The task is to find the biaxial strain in the (010) plane at which Sc3AlN4 (Pm) has a band gap of 1.35 eV, within 0.01 eV. I use SCAN in VASP for the calculations. All calculations start from structures relaxed with another method, PBE. You can choose among -3, -2, -1 and 0 %, since these are the settings at which runs can be done.

Starting at 0 %, I obtain 1.42 eV. Because the first setting was already the last one available in its direction, a value that is too high leaves me with one side to search. I pick −2 % and obtain 1.27 eV. The linear estimate from the last two runs is about −0.9 %. I use −1 %, the nearest available setting, which gives 1.35 eV. This is within the tolerance of the target, so I stop here after three runs.